## Setting the film height of VSbC2 (single layer) by variation of biaxial strain in its plane

A search was made for the biaxial strain in its plane that brought the film height of VSbC2 (single layer) to 3.32 Å, within 0.01 Å, using calculations with r2SCAN in GPAW. Runs were possible only at the following settings: -1.2, 0, +1.2 and +2.4 %.

The first run, at 0 %, gave 3.39 Å. The value was above the target. To establish the direction of change, a second run was made at +1.2 %, and it gave 3.35 Å.

A linear estimate put the target at approximately +2.1 %. The closest setting that could be used was +2.4 %, where the result was 3.32 Å. This value satisfied the tolerance set for the target, and the search finished after three runs in total.